For Ge (P4_32_12), I want to know at which share of Ge replaced by Si the mean nearest-neighbour distance equals 2.40 Å to within 0.01 Å. I run GPAW with r2SCAN at a series of settings to find out. I have set up calculations at 0, 33.3, 50, 75 and 100 % only. Settings between these values are not possible.

My first calculation was at 33.3 %. The result is 2.43 Å.

That is too high, but from one run I cannot yet say which way the setting should change. A second run at 0 % gives 2.49 Å.

A straight line through the last two runs reaches the target at about 50 %. The nearest available setting is 50 %, which gives 2.42 Å.

The linear estimate from the last two runs is about 64 %. At 75 %, the nearest setting I can use, the result is 2.40 Å.

This is within the tolerance, so I stopped the search after four runs.